# Finding a target band gap among crystals that contain nitrogen

Using HSE06 in VASP, the band gap was calculated for one candidate at a time, to find which of 11 crystals that contain nitrogen reaches 3.372 eV, within 0.100 eV. Be aware that the structures were not relaxed with the same method. The relaxation was done earlier with PBE. We already know the mean atomic mass for all candidates, as shown below.

\begin{tabular}{lr}
\hline
candidate & mean atomic mass (u) \\
\hline
ScAl2InN4 (P2/m) & 33.7 \\
TiSi5N8 (R-3m) & 21.5 \\
In3AsPN (P3m1) & 77.4 \\
ScGaN2 (R-3m) & 35.7 \\
ScAl2GaIn2N6 (Cm) & 40.2 \\
TiSiN2O (Cm) & 24.0 \\
TlSn3N (Pm-3m) & 114.9 \\
Sc8AlGaN10 (P-1) & 29.8 \\
KLiPbN2 (P-4m2) & 56.3 \\
Y3AlGa3InN8 (Pm) & 45.6 \\
AlGaPN (Pmc2\_1) & 35.4 \\
\hline
\end{tabular}

Earlier data on crystals that contain nitrogen point the way here. Those with a higher mean atomic mass mostly show a smaller band gap.

Starting with TlSn3N, the calculated band gap is 0.000 eV.

That is too low, so a crystal with a lower mean atomic mass comes next: AlGaPN, with a mean atomic mass of 35.4 u. It gives 1.498 eV.

Since the value is too low, the next candidate should have a lower mean atomic mass. That is TiSiN2O, at 24.0 u, and it yields 3.395 eV.

That settles it. This crystal is the one looked for, after three runs in total.